The aim is to find the biaxial strain in its plane at which BSb (single layer) has a band gap of 0.358 eV (within 0.006 eV), using PBE+D3(BJ) calculations carried out with VASP 6.6.1. At 0, +1.2, +2.4 and +3.6 %, and at no other setting, runs could be performed.

The search begins at +2.4 %, where the result is 0.370 eV. One value that is too high does not indicate how the setting should change, so +1.2 % is tried next and gives 0.338 eV. No available setting meets the target. Between the neighbouring settings +1.2 % and +2.4 % the results bracket 0.358 eV, but both lie outside the tolerance. Linear interpolation gives about +1.9 % for the target, and the closest result is that of +2.4 %, at 0.370 eV.